Which of 8 crystals that contain selenium has a density of 5.5 g/cm³, within 0.1 g/cm³? We calculate the density with optB86b-vdW in VASP, one candidate at a time.

For every candidate, we already know the mean atomic mass:

```
candidate           mean atomic mass (u)
SiSe2 (Ibam)                        62.0
SnSe2 (CdI2 type)                   92.2
GeSe (R3m)                          75.8
SnSe (Pnma)                         98.8
SiSe2 (fluorite)                    62.0
HgSe (zinc blende)                 139.8
ZrSe2 (CdI2 type)                   83.1
TaSe2 (CdI2 type)                  113.0
```

Earlier results for crystals that contain selenium give a useful rule. A higher mean atomic mass mostly comes with a higher density. So the mean atomic mass guides the choice.

The search begins with SiSe2 (fluorite), which gives 4.8 g/cm³.

This is too low. So the next crystal should have a higher mean atomic mass. We take ZrSe2, with mean atomic mass 83.1 u. It gives 5.5 g/cm³.

This is the crystal we wanted. It took two runs.